Among 14 crystals that contain phosphorus, the aim is to find one with a minimum direct gap of 1.171 eV, within 0.070 eV. The minimum direct gap is calculated with PBE in Quantum ESPRESSO, one candidate at a time.

For each candidate the mean atomic mass is known in advance, as listed below.

| candidate | structure | mean atomic mass (u) |
|---|---|---|
| Sc3BePS4 | P-43m | 33.68 |
| SnPS3 | P2_1/c | 49.17 |
| InP | wurtzite | 72.90 |
| Ga2InAsP2 | I-4m2 | 65.19 |
| Ga10SbAsP8 | Pm | 57.09 |
| Al2In3As4P | R3m | 72.91 |
| Ga6SbAs4P | R3 | 72.56 |
| Al3InAs2P2 | Pm | 50.94 |
| K2Zn3P2Cl2 | Ima2 | 45.24 |
| B4Sb2AsP | P-42m | 49.08 |
| Al6GaBP8 | P-42m | 30.64 |
| B3PN2 | Imm2 | 15.24 |
| GaP | wurtzite | 50.35 |
| Na2AuP | Cmcm | 68.48 |

In crystals that contain phosphorus, the minimum direct gap and the mean atomic mass have mostly varied in opposite directions in earlier results. The search relies on this tendency when choosing candidates.

Ga10SbAsP8 is calculated first. The result is 0.267 eV. Since the result is too low, a candidate with a lower mean atomic mass is chosen. Al6GaBP8 has a mean atomic mass of 30.64 u and gives 1.403 eV. A linear estimate from the last two results places the target near a mean atomic mass of 36.04 u. The closest remaining candidate is Sc3BePS4, at 33.68 u. Its result is 1.316 eV. Too high a value calls for a higher mean atomic mass. The candidate K2Zn3P2Cl2, with 45.24 u, is calculated next and gives 2.231 eV. The result for K2Zn3P2Cl2 moved away from the target, against the rule of thumb. The mean atomic mass is therefore not all that counts. The search goes on. Since the result is too high, a candidate with a higher mean atomic mass is chosen. Al3InAs2P2 has a mean atomic mass of 50.94 u and gives 1.159 eV. With this result the sought crystal is found. The search is complete.